Locating the wanted effective electron mass among crystals of space group P-4m2

Goal: an effective electron mass of 0.080 mₑ, within 0.010 mₑ, among 11 crystals of space group P-4m2. One candidate per run, calculated with r2SCAN in VASP 6.6.1.

The band gap of every candidate is known from earlier calculations and is listed below.

\begin{tabular}{lr}
\hline
candidate & band gap (eV) \\
\hline
NaIn3P2Te2 & 0.739 \\
GeSiC2 & 1.797 \\
Al2SbP & 0.934 \\
Al2GaInSb4 & 0.784 \\
Cd2SeS & 1.215 \\
Al2BiAs & 0.565 \\
Hf3SnO8 & 3.277 \\
CsKMgSe2 & 2.027 \\
MgZnO2 & 2.509 \\
ZrGe3O8 & 2.109 \\
GaBN2 & 3.609 \\
\hline
\end{tabular}

Earlier results for crystals of space group P-4m2 indicate that those with a larger band gap mostly have a larger effective electron mass, and the search uses this.

Starting with Cd2SeS, the result is 0.119 mₑ.

Since the value is too high, the next candidate is Al2SbP, whose band gap is smaller (0.934 eV). Result: 0.265 mₑ.

The step to Al2SbP led away from the target, which shows that band gap is only a rough guide. The search proceeds. Next, with a smaller band gap: NaIn3P2Te2 (0.739 eV), giving 0.121 mₑ.

This is too high, so the next candidate has a smaller band gap: Al2BiAs, with 0.565 eV. It gives 0.075 mₑ.

This crystal is the match, found after four runs.